At which biaxial strain in the (0001) plane does the maximum zone-centre phonon frequency without LO shift of LaGaO3 (R-3c) come to 636 cm⁻¹, to within 4 cm⁻¹? This is answered here by PBE calculations using VASP. No settings other than -1.2, 0, +1.2 and +2.4 % are available for runs.

A first calculation is made at 0 %, with the result 661 cm⁻¹. Too high a value is obtained, and with one run alone the direction cannot be judged. A second run at +1.2 % gives 637 cm⁻¹. The result agrees with the target, 636 cm⁻¹, to within the tolerance. The search is therefore stopped.